# Selecting one of the crystals of space group Pm-3m by its product of resistivity and mean free path

The task: find, among 12 crystals of space group Pm-3m, one with a product of resistivity and mean free path of 22.38 ×10⁻¹⁶ Ω m², to within 0.50 ×10⁻¹⁶ Ω m². Each candidate is calculated separately with PBEsol in VASP 6.6.1.

We already know the volume per atom of every candidate from earlier calculations. Here they are.

| candidate | volume per atom (Å³) |
|---|---|
| CdNi3P | 14.133 |
| La3PbC | 27.589 |
| Mn3ZnN | 10.421 |
| La3InN | 25.968 |
| MgNi3C | 10.749 |
| ZnCo3C | 10.014 |
| Sc4O | 18.110 |
| La3TlC | 27.517 |
| GaW3C | 13.972 |
| Mn3GaN | 10.379 |
| La3InC | 27.573 |
| Cd3PdN | 17.563 |

For crystals of space group Pm-3m, a larger volume per atom mostly means a larger product of resistivity and mean free path. We use this to choose the next candidate. For GaW3C, the first candidate, the product of resistivity and mean free path is 10.57 ×10⁻¹⁶ Ω m². Below the target. Next candidate: La3InC, with a larger volume per atom of 27.573 Å³. Result: 22.58 ×10⁻¹⁶ Ω m². That matches the target. The search stops here.